# The biaxial strain in the (0001) plane required for a prescribed minimum direct gap in BN (P-6m2)

I ask at which biaxial strain in the (0001) plane the minimum direct gap of BN (P-6m2) reaches 4.16 eV, within 0.01 eV, and answer this with rev-vdW-DF2 calculations in VASP. Calculations were feasible at 0, +1, +2 and +3 % and at no other setting.

At +1 %, the first calculation yields 4.33 eV.
The value so far exceeds the target. To find the right direction, I make a second run at +2 % and find 4.25 eV.
Following a straight line through the last two runs, the target should lie near +3.1 %. The nearest available setting, +3 %, gives 4.16 eV.
This is close enough to 4.16 eV to meet the tolerance, and I stopped there.